Adjusting the pressure to reach a target mean nearest-neighbour distance in BaLiLaTeO6 (F-43m)

The task is to find the pressure at which BaLiLaTeO6 (F-43m) has a mean nearest-neighbour distance of 2.0992 Å, within 0.0020 Å. For this, calculations are made with r2SCAN in VASP 6.6.1. Runs are restricted to a fixed set of settings, namely 0, 4, 8 and 16 GPa.

The first run is made at 8 GPa, and a value of 2.0876 Å is obtained.

So far the result is too low. It is known that pressure usually brings the atoms closer together. Accordingly, 4 GPa is tried next, and 2.1004 Å is obtained.

The result is close enough to the target, 2.0992 Å, and no further runs are needed. In total, two runs were made.

When the results of the runs are interpolated, a setting of about 4.37 GPa is found for exactly 2.0992 Å.